### Candidate search for a specified shear modulus among crystals that contain sodium

Among 13 crystals that contain sodium, a crystal with a shear modulus of 10 GPa, within 2 GPa, was sought. Candidates were calculated one after another using CHGNet 0.3.0 in the chgnet package. The following values of volume per atom, one per candidate, came from earlier calculations.

\begin{tabular}{lr}
\hline
candidate & volume per atom (Å³) \\
\hline
NaLuCo4O8 (F-43m) & 10.77 \\
NaTiAgWO6 (R3) & 11.90 \\
Na3P (P6\_3/mmc) & 23.60 \\
NaLaTaAlO6 (F-43m) & 11.77 \\
NaSbO3 (R-3) & 13.57 \\
Na2CoSnO4 (C2/m) & 11.84 \\
Na2FeCoF6 (C2/m) & 12.23 \\
NaHf2FeO6 (Amm2) & 14.00 \\
Na3As (P6\_3/mmc) & 25.63 \\
K2NaRhF6 (Fm-3m) & 15.40 \\
K2NaAlF6 (Fm-3m) & 14.05 \\
NaMgVO4 (Cmcm) & 12.45 \\
Na2VOsO6 (R-3) & 10.99 \\
\hline
\end{tabular}

Earlier results for crystals that contain sodium showed that those with a larger volume per atom mostly had a lower shear modulus. This guided the choice of candidates.

The first calculation, for NaSbO3, gave 25 GPa. To bring the value down toward the target, K2NaRhF6 was taken next for its larger volume per atom of 15.40 Å³. The result was 15 GPa. Since the last result exceeded the target, Na3P was tried next, as its volume per atom of 23.60 Å³ was larger. It gave 9 GPa. This crystal was accepted as the one sought, which ended the search.